We want the density of Al3B3As2N4 (P3m1) to be 3.968 g/cm³, within 0.005 g/cm³, and vary the biaxial strain in the (0001) plane to get there. The calculations use rev-vdW-DF2 in VASP. The available settings are -1.5, -1, -0.5 and 0 %. Runs at other values are not possible.

We start at 0 % and obtain 3.898 g/cm³. The value so far is too low. Since stretching a crystal usually lowers its density, the next setting should lie on the side that corrects this, so the next run uses -0.5 %. It gives 3.931 g/cm³. From the last two results, a straight line meets the target at roughly -1.06 %. The run at -1 %, the closest available, gives 3.966 g/cm³. Since this lies within the tolerance, the setting is accepted and the search ends.